We search 12 crystals of space group C2/m for a crystal whose minimum direct gap is 1.1 eV to within 0.2 eV. Each candidate is calculated separately with PBE, using ABINIT.

For each candidate, the formation energy is available from earlier calculations:

| candidate | formation energy (eV/atom) |
|---|---|
| Cs4RbF5 | −2.6287 |
| Sc6InN7 | −1.5941 |
| Sr2HfSnO6 | −2.7621 |
| Cs4AgF5 | −2.2707 |
| Y6ScGaN8 | −1.4642 |
| K4LiInF8 | −2.7125 |
| Si3GeO8 | −2.3134 |
| Zr3GeO8 | −2.8636 |
| Li2YScS4 | −1.8285 |
| Al2O3 | −2.9675 |
| HfTi3O8 | −3.1128 |
| Sc2AlN3 | −1.6142 |

We can use a trend from earlier results for crystals of space group C2/m: those with a higher formation energy mostly show a smaller minimum direct gap.

Cs4RbF5 is the first candidate. Its result is 5.5 eV.

The value is too high. Y6ScGaN8, whose formation energy is higher at −1.4642 eV/atom, comes next and gives 0.7 eV.

A linear estimate from the last two results places the target near a formation energy of −1.5612 eV/atom. The nearest remaining candidate is Sc6InN7 (−1.5941 eV/atom), which yields 1.2 eV.

That is within the tolerance, so the search ends with this crystal.